The aim is to find the strain along [100] under uniaxial stress that brings the density of Si3Ge2SnN8 (C2/m) to 5.61 g/cm³, to within 0.01 g/cm³. Each run is a calculation with PBEsol in VASP. Calculations are available only at 0, +1.2, +2.4 and +3.6 %.

Starting at 0 %, the result is 5.66 g/cm³.

The value found up to this point is too high. Stretching a crystal usually lowers its density, so the search moves to +1.2 %, where the result is 5.62 g/cm³. The target is reached within the tolerance, and the search finishes here.